## Which of the crystals that contain niobium reaches the target formation energy

The target is a formation energy of -0.84 eV/atom, within 0.03 eV/atom, among 12 crystals that contain niobium. We evaluate the candidates singly with PBEsol in the unnamed plane-wave code.

Each candidate already has a calculated mean nearest-neighbour distance, shown in the table.

| candidate | structure | mean nearest-neighbour distance (Å) |
|---|---|---|
| Nb5Al2C3 | R-3m | 2.3092 |
| ZrNbMo2N4 | P4/mmm | 2.1637 |
| Ta2NbPS10 | Pmm2 | 2.2828 |
| TaNbRuN3 | Amm2 | 2.1480 |
| NbAl2Co8W | P3m1 | 2.4083 |
| ZrNb2RuN4 | P-6m2 | 2.1844 |
| YNbO4 | P-4m2 | 2.0881 |
| Ta5Nb3C8 | R-3m | 2.2158 |
| NbAl6W2 | C222 | 2.6418 |
| NbWC | Pmn2_1 | 2.1221 |
| ZrNbSi2 | R-3m | 2.5852 |
| NbMoSi4 | Cmmm | 2.6397 |

The choice follows a trend in earlier results for crystals that contain niobium: a larger mean nearest-neighbour distance usually comes with a higher formation energy.

1. NbAl6W2 comes first and gives -0.05 eV/atom.
2. The result exceeds the target. We therefore pick NbAl2Co8W, whose mean nearest-neighbour distance is smaller at 2.4083 Å, and obtain -0.20 eV/atom.
3. Since the value lies above the target, we choose a smaller mean nearest-neighbour distance and calculate Ta2NbPS10 (2.2828 Å), which gives -0.40 eV/atom.
4. Too high. The next candidate, ZrNbMo2N4, has a smaller mean nearest-neighbour distance (2.1637 Å) and yields -0.88 eV/atom.
5. A linear estimate from the last two results suggests a mean nearest-neighbour distance of about 2.1736 Å. Among those left, ZrNb2RuN4 is nearest, at 2.1844 Å. Its result is -0.84 eV/atom.

That meets the target of -0.84 eV/atom: ZrNb2RuN4 gives -0.84 eV/atom, after five runs in total.